## Determination of the biaxial strain in the (11-20) plane that yields a target in-plane stress in Al3Pd2 (P-3m1)

For Al3Pd2 (P-3m1), the biaxial strain in the (11-20) plane is sought at which the in-plane stress comes to -4.3 GPa, with a tolerance of 0.8 GPa. The runs are PBEsol calculations performed in VASP 6.6.1. Only the settings -3, -1.5, +1.5 and +3 % are accessible to the calculations.

Starting at +1.5 %, the calculation returns 3.6 GPa.

The current value is too high. It is known that more stretching needs more tensile stress. The search therefore moves to -1.5 %, which yields -4.3 GPa. With this result inside the tolerance, the search ends.